The aim is a density of 5.58 g/cm³ for TiNbSiC (P4/mmm), with a tolerance of 0.01 g/cm³. The required pressure is located by a series of PBE calculations in GPAW 26.7.0. The settings considered here are restricted to 0, 1.5, 3 and 4.5 GPa.

At 0 GPa, a value of 5.48 g/cm³ is obtained.

It is known that pressure raises the density. With the current value too low, the calculation was therefore repeated at 3 GPa, which yielded 5.57 g/cm³. The target is thus reached within the tolerance, and the search was completed after two runs.